Searching crystals of space group I-4m2 that contain platinum for a wanted product of resistivity and mean free path

The aim is to find, among 8 crystals of space group I-4m2 that contain platinum, one with a product of resistivity and mean free path of 7.3 ×10⁻¹⁶ Ω m², within 0.2 ×10⁻¹⁶ Ω m². We calculate the product of resistivity and mean free path for one candidate at a time with PBEsol in VASP 6.6.1. The table below lists the volume per atom of each candidate, as found in earlier calculations.

```
candidate  volume per atom (Å³)
Cu2AgPt                    13.7
Ni2PdPt                    12.7
ZrPtRuSi2                  15.4
CoNiPt2                    12.9
TiPtRuSi2                  14.9
CoCuPt2                    13.2
FeCoPt2                    13.2
HfPtRuSi2                  15.2
```

Since earlier results for crystals of space group I-4m2 that contain platinum show a larger volume per atom mostly going with a larger product of resistivity and mean free path, the search follows that pattern when choosing candidates. We start with TiPtRuSi2, which gives 12.3 ×10⁻¹⁶ Ω m². The result is above the target, so the next candidate should have a smaller volume per atom. CoNiPt2, with 12.9 Å³, comes out at 7.2 ×10⁻¹⁶ Ω m². This is the crystal the search was after, found after two runs.